This section searches for the pressure at which Au (fcc) has a volume per atom of 17.23 Å³, within 0.04 Å³. The runs use PBEsol in the unnamed plane-wave code. No values are stored for settings other than -2, -1, 0, 0.3, 0.7, 0.9, 1.5, 1.8, 3, 4.2, 5, 7.5, 9, 10, 22.5, 45 and 60 GPa.

The search opens with a run at 0 GPa, which gives 17.02 Å³.

So far the result is too low, and pressure lowers the volume per atom. This points to −1 GPa as the next setting. It gives 17.12 Å³.

A linear estimate from the previous two runs gives about −2.10 GPa. Next comes −2 GPa, the nearest available setting, with 17.23 Å³.

With the target of 17.23 Å³ met within the tolerance, the search ends.